## Defect formation energy of point defects in crystals that contain oxygen: screening for a target value

One candidate at a time, PBE calculations in VASP are used to find which of 10 point defects in crystals that contain oxygen reaches a defect formation energy of 8.6 eV, to within 0.2 eV. The outward shift of the neighbours of each candidate, taken from earlier calculations, is listed below.

```
candidate  crystal structure                                                                      defect  mean outward shift of neighbours (Å)
ScAl2GaO6                 R3                           Ga-on-Al antisite (site 1 of 2), cell of 40 atoms                                  0.06
HfSiO4                 I-4m2  Si-on-Hf antisite, +1% biaxial strain in the (001) plane, cell of 24 atoms                                 −0.27
GeSn3O8                 Pmm2                                  Sn vacancy (site 6 of 6), cell of 23 atoms                                  0.07
BaTiO3                   R3m      Ba vacancy, −1.6% biaxial strain in the (0001) plane, cell of 34 atoms                                  0.03
NaCuO                 I4/mmm                                                 O vacancy, cell of 35 atoms                                 −0.09
MgZnCdO3                  Cm                                  Cd vacancy (site 2 of 2), cell of 35 atoms                                  0.07
HfZn2O4               spinel                                                Zn vacancy, cell of 27 atoms                                  0.20
ZrHfO4                    Pc                                   O vacancy (site 3 of 4), cell of 23 atoms                                  0.00
ZnH2O2                     –                                          O vacancy, sheet, cell of 34 atoms                                 −1.15
MgO                 wurtzite                                                Mg vacancy, cell of 35 atoms                                  0.25
```

For point defects in crystals that contain oxygen, a larger outward shift of the neighbours has mostly been found together with a higher defect formation energy in earlier results. The next candidate was selected on this basis.

1. The Zn vacancy in HfZn2O4 is calculated first: 5.3 eV.
2. Below target, hence a candidate with a larger outward shift of the neighbours: the Mg vacancy in MgO (outward shift of the neighbours 0.25 Å) gives 8.5 eV.

The Mg vacancy in MgO meets the target with 8.5 eV, after two runs.